The pressure at which TiPbTeO2 (I4mm) reaches a target mean nearest-neighbour distance

We sought the pressure at which the mean nearest-neighbour distance of TiPbTeO2 (I4mm) reaches 2.3335 Å, within 0.0060 Å, using PBE calculations in CP2K. Runs can be performed at 0, 5, 10 and 20 GPa, and at no other setting.

We started at 10 GPa and obtained 2.2908 Å. So far the result is too low. It is known that pressure usually brings the atoms closer together. The search therefore moves to 5 GPa. There the value is 2.3159 Å. From the last two runs, a linear estimate puts the target at about 1.5 GPa. The run at the nearest setting, 0 GPa, yielded 2.3463 Å. No available setting meets the tolerance. The results for 0 GPa and 5 GPa, two adjacent settings, lie on either side of 2.3335 Å. The better of these is 0 GPa, giving 2.3463 Å. Interpolating linearly between them, the target would be reached at about 2.1 GPa.

A complete record of the runs, in the order in which they were made, is given in the table below.

```
pressure (GPa)  mean nearest-neighbour distance (Å)
10                                           2.2908
5                                            2.3159
0                                            2.3463
```